The goal here is to find the biaxial strain in the (100) plane at which W4SeS7 (Cm) has an effective hole mass of 0.698 mₑ, within 0.006 mₑ. We answer this with PBE+D3(BJ), using VASP. The set of allowed settings is limited to -2.4, -1.6, -0.8 and 0 %.

A first calculation at 0 % yields 0.664 mₑ. The first run was made at an extreme setting, and the result was below the target. This leaves settings on one side only. We therefore try -1.6 % next and obtain 0.732 mₑ.

If we draw a straight line through the last two results, it meets the target at roughly -0.80 %. We use the closest setting, -0.8 %, and obtain 0.695 mₑ. That meets the target: at -0.8 %, the value is 0.695 mₑ.